The task is to find, among 15 films that contain copper, a crystal with a work function of 4.144 eV, to within 0.070 eV, calculating one candidate at a time with PBEsol in the unnamed plane-wave code. To start with, this is the mean nearest-neighbour distance of each candidate from earlier calculations:

```
candidate         crystal structure                     film  mean nearest-neighbour distance (Å)
SrCu2N2(110)                   P2/m                   10.0 Å                               1.9855
Ni2Cu3(10-11)                  R-3m                    4.3 Å                               2.3711
ZrHfCu(100)                    I4mm                    9.5 Å                               2.7494
LaInCu2(110)                      –   7 Å, In at the surface                               2.7761
Th2ZnCu3(10-11)                   –  10 Å, Zn at the surface                               2.6406
Hf2Cu(001)                   I4/mmm                   16.5 Å                               2.7835
Ni3Cu(111)               Cu3Au type                    4.0 Å                               2.3963
Al6Cu3Ir(11-20)                P3m1                    8.3 Å                               2.4519
In4CuAg(100)                   I422                    6.8 Å                               2.7223
Al5NiCu2Ag2(010)                 Cm                    4.1 Å                               2.4789
Co6Cu(11-20)                   R-3m                    6.1 Å                               2.3566
CuSe(110)               zinc blende                    5.7 Å                               2.2989
Zn2NiCu(110)                   Pmmm                   10.4 Å                               2.4886
VCoCu(010)                     Imm2                   10.5 Å                               2.4339
ScCuSi(10-10)                 P-62m                    5.5 Å                               2.5168
```

Earlier results for films that contain copper show that a larger mean nearest-neighbour distance mostly goes with a smaller work function, and we use that to pick the next candidate.

We start with Hf2Cu(001), and its work function comes out as 4.013 eV.

We're below the target, so we pick In4CuAg(100), whose mean nearest-neighbour distance of 2.7223 Å is smaller. That gives 4.180 eV.

That matches the target of 4.144 eV, so this is the crystal the search was after.